The volume per atom of VAlC2 (P3m1) depends on the strain along [0001] under uniaxial stress. Target: 10.770 Å³, tolerance 0.010 Å³. Each run is a PET-OMat-S calculation in UPET 0.3.1. Runs are possible at -2, -1, 0, +1 and +2 % only.

First run, at +2 %: 10.896 Å³. The value so far is too high. Since stretching a crystal usually gives it more volume, the next setting is 0 %. It gives 10.766 Å³. That meets the target of 10.770 Å³ within the tolerance. No further runs are needed.